## CdS (zinc blende): tuning the longitudinal speed of sound through the share of Cd replaced by Zn

The question is this. At which share of Cd replaced by Zn does the longitudinal speed of sound of CdS (zinc blende) reach 5.0 km/s, within 0.1 km/s? Calculations with PET-OMat-S in UPET will answer it. Runs are possible at 0, 25, 50, 75 and 100 %, and at no other setting.

The first setting is 0 %. It gives 4.1 km/s. The value from the first run is too low. That run used the outermost setting, so nothing lies further in that direction. We therefore turn to 50 %, and obtain 4.6 km/s. On a linear estimate, the target lies at about 90 %. The nearest setting we can use is 100 %. There the value is 5.3 km/s. A straight line through the last two runs reaches the target at about 79 %. The nearest available setting is 75 %. It gives 5.0 km/s. That value falls within the tolerance, and the search stops here.